Sequential PBE calculations in VASP are used to identify, among 12 crystals of three elements, a crystal with a formation energy of -0.650 eV/atom within 0.100 eV/atom.

Earlier calculations give the mean nearest-neighbour distance of each candidate:

| candidate | mean nearest-neighbour distance (Å) |
|---|---|
| NbVN (P3m1) | 2.07 |
| LuVMo2 (P2/m) | 2.66 |
| Al2GaSb3 (Cmcm) | 2.74 |
| RbNi2As2 (I4/mmm) | 2.60 |
| B8PN7 (Cm) | 1.59 |
| MgZn3S4 (P3m1) | 2.37 |
| AlIn5P6 (Pm) | 2.51 |
| NbVO5 (Pmn2_1) | 1.77 |
| ZnCuSn (Fmmm) | 2.69 |
| ZrWN2 (Imm2) | 2.20 |
| LuTaO4 (Cmmm) | 2.03 |
| EuFe2As2 (I4/mmm) | 2.49 |

Previous results for crystals of three elements establish a tendency for the formation energy to be higher where the mean nearest-neighbour distance is larger. The search makes use of this.

The first candidate, LuTaO4, gives a formation energy of -3.220 eV/atom. The value falls short of the target. Al2GaSb3, whose mean nearest-neighbour distance is larger at 2.74 Å, is calculated next. It gives 0.103 eV/atom. The last two points, taken as linear, give a mean nearest-neighbour distance of about 2.58 Å for the target. The nearest remaining candidate, RbNi2As2 with 2.60 Å, gives -0.379 eV/atom. Linear estimate: mean nearest-neighbour distance of about 2.52 Å. Among the remaining candidates, AlIn5P6 (2.51 Å) is nearest and yields -0.288 eV/atom. The result for AlIn5P6 moved away from the target, contrary to the rule of thumb, indicating that mean nearest-neighbour distance is not the only factor. Since the result is too high, the next candidate has a smaller mean nearest-neighbour distance. MgZn3S4, with 2.37 Å, gives -0.948 eV/atom. A linear estimate in mean nearest-neighbour distance gives about 2.43 Å. The best match left is EuFe2As2 (2.49 Å), with -0.602 eV/atom. As this result lies within tolerance of the target value, this crystal is the one sought.